### Finding the biaxial strain in the (010) plane that gives LuScSi2O7 (C2) the wanted volume per atom

The task is to find the biaxial strain in the (010) plane that brings the volume per atom of LuScSi2O7 (C2) to 11.70 Å³, within 0.02 Å³, using PBEsol in VASP 6.6.1. Before guessing, remember that the setting can only be -1.6, -0.8, 0, +0.8 and +1.6 %, because those are the runs we are able to do.

At 0 %, the first calculation comes out at 11.88 Å³.

We are too high at this point. The physics helps here: stretching a crystal usually gives it more volume. So we move to -0.8 %, and that gives 11.79 Å³.

A straight line through the last two runs hits the target at about -1.60 %. The nearest available setting is -1.6 %, and there we get 11.71 Å³.

Here the result is inside the tolerance, and the search is done after three runs.

Below is every run from the steps above, kept in the order they happened.

```
strain (%)  volume per atom (Å³)
0                          11.88
-0.8                       11.79
-1.6                       11.71
```